TaMo3Se2S6 (Pm): finding the biaxial strain in the (001) plane that gives the wanted mean nearest-neighbour distance

We want the mean nearest-neighbour distance of TaMo3Se2S6 (Pm) to be 2.4208 Å, give or take 0.0010 Å. The setting we change is the biaxial strain in the (001) plane. Each run is a PBE+D3(BJ) calculation in VASP 6.6.1. Only a fixed set of settings can be run: -2, -1, 0, +1 and +2 %.

At 0 %, the first run gives 2.4322 Å. With the value too high, we look to what we know: stretching a crystal usually moves its atoms apart. This points to -1 %, which gives 2.4261 Å. The linear estimate from the last two runs is about -1.9 %. The nearest setting is -2 %. There we get 2.4203 Å. That is within the tolerance, so the search stops here.